The question for this entry: which of 13 crystals of space group I-4 has an effective hole mass of 0.34 mₑ, within 0.02 mₑ? We calculate the effective hole mass with WC in GPAW, one candidate at a time. We did not relax the structures again here. They come from an earlier relaxation with PBEsol. For each candidate, the minimum direct gap is known from earlier calculations and is given in the following table.

| candidate | minimum direct gap (eV) |
|---|---|
| Mg5Te4Se | 2.281 |
| LiIn2AgSe4 | 0.752 |
| Cd5Te4Se | 0.552 |
| LiIn2AgS4 | 1.215 |
| LiIn2AgTe4 | 0.792 |
| GeCS4 | 2.136 |
| HfZnCu2Se4 | 1.332 |
| AlGaCu2Te4 | 0.651 |
| Ga5AsP4 | 1.551 |
| SiGeS4 | 2.535 |
| In5AsP4 | 0.340 |
| Zn5Te4Se | 1.159 |
| Al5AsP4 | 1.823 |

A useful guide for crystals of space group I-4: in earlier results, a larger minimum direct gap mostly came with a larger effective hole mass. We choose candidates with this in mind. We begin with Mg5Te4Se and obtain 0.44 mₑ. That is too high, so next we take a crystal with a smaller minimum direct gap: GeCS4, whose minimum direct gap is 2.136 eV. It gives 0.47 mₑ. The result for GeCS4 moved away from the target, against the rule of thumb, so the minimum direct gap is not all that counts. We carry on with the search. To bring the value down we choose a smaller minimum direct gap: Al5AsP4 has 1.823 eV and gives 0.33 mₑ. That is close enough to 0.34 mₑ, and this crystal is the one we were after.